### Matching a target mean nearest-neighbour distance within crystals of space group Pc

Which of 11 crystals of space group Pc has a mean nearest-neighbour distance of 2.011 Å, within 0.030 Å? I calculate the mean nearest-neighbour distance with r2SCAN in VASP, one candidate at a time. I start from the known mean atomic mass of the candidates, listed here.

| candidate | mean atomic mass (u) |
|---|---|
| Li2MgSnSe4 | 59 |
| ZrWO4 | 57 |
| MgZn3O4 | 36 |
| TaNbP2 | 84 |
| TaNbW2Si6Ge2 | 80 |
| LuTaO4 | 70 |
| NaIn2AgSe4 | 85 |
| YTaSiGe | 93 |
| TaNbN2 | 75 |
| TaNbAs2 | 106 |
| TiWO4 | 49 |

Among crystals of space group Pc, a higher mean atomic mass has mostly gone with a larger mean nearest-neighbour distance in earlier results, and this guides my choice. I start with NaIn2AgSe4, which gives 2.629 Å. The result is above the target. Next is TiWO4, with a lower mean atomic mass of 49 u, which gives 2.002 Å. That matches the target of 2.011 Å within the tolerance, and I stop after two runs.